## A search of crystals that contain aluminium by mean nearest-neighbour distance

I used MACE-MPA-0 in MACE to find which of 9 crystals that contain aluminium reaches a mean nearest-neighbour distance of 2.772 Å. The tolerance was 0.040 Å, and each run covered one candidate. The mean atomic mass is already known for each candidate. Here it is:

| candidate | mean atomic mass (u) |
|---|---|
| Al2NiCuRu2 (P4mm) | 63 |
| NaAlO2 (R-3m) | 20 |
| Al4B2O (Cm) | 21 |
| AlW (P4/mmm) | 105 |
| AlCo2Sb (Pmn2_1) | 67 |
| ErAl2 (cubic Laves) | 74 |
| AlH3 (Pnnm) | 8 |
| AlCo3 (Pmmn) | 51 |
| Sc4AlInN6 (C2/m) | 34 |

The choice was guided by earlier results for crystals that contain aluminium. In those, a higher mean atomic mass mostly came with a larger mean nearest-neighbour distance.

The search began with Sc4AlInN6. That gives 2.172 Å. That is too low. So the next candidate has a higher mean atomic mass: ErAl2, at 74 u. It gives 2.929 Å. Joining the last two results with a straight line, the target falls at a mean atomic mass of about 66 u. Of the remaining crystals, AlCo2Sb is closest, at 67 u. It gives 2.478 Å. The short answer is that the search found nothing. In total it took three runs. Based on what we computed and on the search rule, the mean atomic mass we need lies between 67 u and 74 u. I went through the candidates we had not tried yet. None of them has a mean atomic mass in that range. The best we got was 2.929 Å, for ErAl2.